Looking among crystals of space group P4/mmm for one with the wanted c-axis Drude plasma energy

The task is to pick out, from 12 crystals of space group P4/mmm, a crystal whose c-axis Drude plasma energy is 4.426 eV within 0.200 eV. Each candidate is calculated in turn with r2SCAN, using the unnamed plane-wave code. We already have the Fermi velocity of each candidate from earlier calculations. I have listed them here:

\begin{tabular}{lr}
\hline
candidate & mean Fermi velocity (×10⁵ m/s) \\
\hline
V3W & 4.02 \\
InCu2Au & 12.05 \\
Cu2AgRh & 4.77 \\
Pt3Ru & 3.77 \\
Ta3W & 5.78 \\
La2CdCu & 3.63 \\
TiTaW2 & 4.92 \\
Pd2SiGe & 7.30 \\
Nb2RuMo & 4.29 \\
Ti2AlW & 4.19 \\
Nb3W & 5.64 \\
Cu2RuMo & 3.61 \\
\hline
\end{tabular}

Earlier results for crystals of space group P4/mmm show that those with a higher Fermi velocity mostly have a higher c-axis Drude plasma energy, so I used that to guide the choice.

1. The first calculation, for Cu2RuMo, gave 2.564 eV.
2. Too low, so the search moved to a higher Fermi velocity. The next candidate, Ta3W with 5.78 ×10⁵ m/s, gave 7.368 eV.
3. A straight line through the last two results puts the target at a Fermi velocity of about 4.45 ×10⁵ m/s. Of the candidates left, Nb2RuMo comes nearest, at 4.29 ×10⁵ m/s, and it gave 4.373 eV.

Since that is close enough to 4.426 eV, this crystal is the one the search was meant to find, and the search ends after three runs.